Here the biaxial strain in the (010) plane is varied until the calculated in-plane stress of In2SiGeO7 (Cm) lies within 0.40 GPa of 2.11 GPa. All runs use PBE in VASP. Calculations are limited to a fixed set of settings, namely -2.4, -1.2, +1.2 and +2.4 %.

The first run, at +2.4 %, gives 4.52 GPa. The value obtained so far is too high. Because more stretching needs more tensile stress, the search moves to -1.2 %, which gives -2.07 GPa. Drawing a straight line through the two most recent results puts the target near +1.1 %, so the next run uses the closest available setting, +1.2 %, and obtains 2.22 GPa. The result is within the tolerance, so the workflow accepts it and stops the search.